To find the biaxial strain in the (100) plane at which WMo3Se2S6 (Cm) had a volume per atom of 17.96 Å³, within 0.07 Å³, a series of PBE+D3(BJ) calculations was run in VASP. Runs could be performed only at 0, +1.5, +3 and +4.5 %.

The search began at +1.5 %, which gave 18.37 Å³. Because stretching a crystal usually gives it more volume, and the value obtained so far was too high, the appropriate next setting was 0 %. It gave 17.92 Å³. This met the target within the tolerance, which concluded the search.